## Finding the biaxial strain in the (110) plane that gives Zn3Ni2Cu (P4/mmm) a chosen in-plane stress

What biaxial strain in the (110) plane brings the in-plane stress of Zn3Ni2Cu (P4/mmm) to -2.3 GPa? We accept anything within 0.5 GPa and find it with PBEsol calculations in VASP 6.6.1. Keep in mind that runs are possible only at -2, -1, +1 and +2 %, and at no other setting.

We begin at +1 %, which gives 2.0 GPa.

The result is too high. It helps to recall that more stretching needs more tensile stress. Following that, we try -2 %, which gives -5.5 GPa.

If we draw a straight line through the last two points, it hits the target near -0.7 %. So we run at -1 %, the closest available setting, and get -2.6 GPa.

That falls within the tolerance, so we are done.